Aim: the biaxial strain in the (001) plane that brings the strain normal to the plane of SrTiO3 (cubic perovskite) to −0.59 %, within 0.06 %. Method: SevenNet-l3i5+D3(BJ) in SevenNet 0.13.0. The protocol allows runs at -1, -0.5, +0.5 and +1 % and at no other settings.

The first run, at +0.5 %, gives −0.31 %. So far the value is too high. It is known that a crystal that is stretched in a plane usually gets thinner across it. I therefore choose +1 % as the next setting and obtain −0.62 %.

This is within the tolerance, so I stop here. Interpolating the results, exactly −0.59 % corresponds to about +0.952 %.